For LiZn (CsCl type), the thickness of a film with (110) faces is sought at which the work function equals 3.283 eV within a tolerance of 0.020 eV. The calculations are done with PBE in CP2K 2026.2. The geometries used here come from a relaxation carried out beforehand with PBEsol. Runs are possible at 4.3, 8.6, 12.9 and 17.2 Å, and at no intermediate or other setting.

At 12.9 Å, the first calculation yields 3.346 eV. The result lies above the target, and one run alone does not indicate the direction of change. A second run at 4.3 Å gives 2.997 eV. As the target lies between the results at 4.3 Å and 12.9 Å, a setting between them, 8.6 Å, is tried next. It gives 3.277 eV. This lies within the tolerance of the target value, and no further runs are needed.